Calculations with PBE in VASP are used to find the strain along [010] under uniaxial stress that brings the band gap of Pb3TeSe2 (Immm) to 0.307 eV, within 0.007 eV. Calculations can be done at -2.4, -1.6, -0.8 and 0 % and at no other setting.

A first calculation at 0 % yields 0.443 eV. A value that is too high at the outermost setting leaves a single direction open. The search therefore continues with -1.6 % and obtains 0.360 eV. The last two runs, joined by a straight line, point to about -2.62 %. At -2.4 %, the nearest setting available, the result is 0.305 eV. This agrees with 0.307 eV to within the tolerance, and the search is complete.

The following table gives each of these runs in order of execution.

| strain (%) | band gap (eV) |
|---|---|
| 0 | 0.443 |
| -1.6 | 0.360 |
| -2.4 | 0.305 |